We want to find the strain along [0001] under uniaxial stress at which Al4NiRhRu2 (R-3m) has a mean nearest-neighbour distance of 2.531 Å, give or take 0.005 Å. To find it, we run PBE calculations in Quantum ESPRESSO 7.5. The available settings are limited to -3, -2, -1 and 0 %.

Starting at -1 %, the result is 2.521 Å. Our current value is too low, and stretching a crystal usually moves its atoms apart. The search therefore moves to 0 %, which gives 2.546 Å. No setting reaches the target. The settings -1 % and 0 % are neighbours, and the target of 2.531 Å lies between their results, but neither result is within the tolerance. The closer one is -1 %, with 2.521 Å. A straight line between the two results would reach the target at about -0.6 %.